### Determination of the pressure required for a given Poisson's ratio of InI (Cmcm)

For InI (Cmcm), the pressure is sought at which the Poisson's ratio equals 0.275 within a tolerance of 0.002. The calculations use PBEsol in VASP 6.6.1. At settings other than 0, 1, 2, 3 and 4 GPa, no runs could be done.

At 3 GPa, the first calculation yields 0.314.
The value lies above the target. To establish the direction of change, a further run is made at 2 GPa, which yields 0.305.
Since the result moved toward the target without reaching it, the next run is made further on, at 0 GPa. It yields 0.276.
This lies within the tolerance, and the search ends after three runs.